Selecting a crystal by band gap from crystals of space group I-4

We search 10 crystals of space group I-4 for a band gap of 1.29 eV, within 0.10 eV, running HSE06 in the unnamed code on a single candidate at each step. A relaxation with r2SCAN precedes these calculations and supplies the crystal structures.

We already know the mean atomic mass of each candidate. The values follow.

| candidate | mean atomic mass (u) |
|---|---|
| Be2SiSnP4 | 36.09 |
| MoSnS4 | 57.15 |
| Zn2GeSnAs4 | 77.72 |
| ZrSnS4 | 56.36 |
| AlGaCu2S4 | 44.00 |
| CdGe2SnP4 | 62.53 |
| HfSnS4 | 70.91 |
| Cd2GeSnAs4 | 89.48 |
| Hg2GeSnAs4 | 111.53 |
| Cu2ZnSnS4 | 54.93 |

For crystals of space group I-4, earlier results indicate that the mean atomic mass and the band gap mostly move in opposite directions. The search therefore picks candidates by their mean atomic mass. We start with CdGe2SnP4, which gives 0.00 eV. Too low, so we turn to Be2SiSnP4, whose mean atomic mass of 36.09 u is lower. It gives 1.63 eV. A straight line through the last two results puts the target at a mean atomic mass of about 41.61 u. Of the remaining candidates, AlGaCu2S4 comes nearest (44.00 u) and gives 2.61 eV. The result for AlGaCu2S4 increases the distance to the target, against expectation from its mean atomic mass. The search proceeds with other candidates. Since the value is too high, the next choice is MoSnS4, with a higher mean atomic mass of 57.15 u. The calculation returns 0.29 eV. The last two results suggest, by a linear estimate, a mean atomic mass of about 51.48 u, so the next candidate is Cu2ZnSnS4 (54.93 u). Its result is 1.31 eV. This crystal is the one the search looks for, so the search ends here.